# Tuning the density of Ba2SrCaTi4O12 (I4/mmm) by biaxial strain in the (110) plane

The biaxial strain in the (110) plane that brings the density of Ba2SrCaTi4O12 (I4/mmm) to 5.46 g/cm³ ± 0.01 g/cm³ is sought, using r2SCAN+rVV10 in the unnamed code. Permitted settings for the runs are -2, -1, 0, +1 and +2 %. Intermediate values are not available.

At +2 %, the result is 5.25 g/cm³.

The current value is too low, and stretching a crystal usually lowers its density. The search therefore moves to 0 %. The result there is 5.39 g/cm³.

A linear estimate from the last two runs puts the target at about -1.0 %. The run at -1 %, the closest setting, gives 5.46 g/cm³.

The result lies within the tolerance, and no further runs are needed.